At which pressure does the density of YTaO4 (P-4m2) reach 7.94 g/cm³, within 0.02 g/cm³? We answer this with PBE calculations in GPAW 26.7.0. Calculations are available only at 0, 3, 6 and 9 GPa.

The first run, at 6 GPa, gives 8.22 g/cm³.

The result so far is too high. Given that pressure raises the density, 0 GPa is run next and yields 7.95 g/cm³.

This is within tolerance, and the search ends.